Among 15 crystals of space group Cmcm, we look for a band gap of 2.06 eV, within 0.20 eV. One candidate at a time, r2SCAN calculations in GPAW give the band gap.

The table below lists the volume per atom of each candidate from earlier calculations.

| candidate | volume per atom (Å³) |
|---|---|
| Cu2AgBr3 | 25.86 |
| TiAl | 16.34 |
| InBr | 32.18 |
| CsAuSe | 36.93 |
| SrTlI3 | 43.74 |
| KI | 41.92 |
| CuAgS | 18.46 |
| AlIn3Te4 | 32.85 |
| TiB | 10.60 |
| ScZrBC2 | 11.86 |
| SiGe2 | 21.91 |
| ZrPt | 19.16 |
| C | 6.11 |
| AuTe2Cl | 27.41 |
| LiAgPdH2 | 10.84 |

Among crystals of space group Cmcm, a larger volume per atom mostly goes with a larger band gap, according to earlier results. This guides which candidate we try.

The first candidate is SrTlI3, and its band gap comes out as 3.80 eV.

Since the value is too high, we try AuTe2Cl, which has a smaller volume per atom (27.41 Å³). It gives 0.00 eV.

Fitting a straight line to the last two results gives about 36.26 Å³ for the volume per atom. The closest candidate left is CsAuSe (36.93 Å³), which yields 2.08 eV.

This is the crystal we look for, and no further candidates are needed.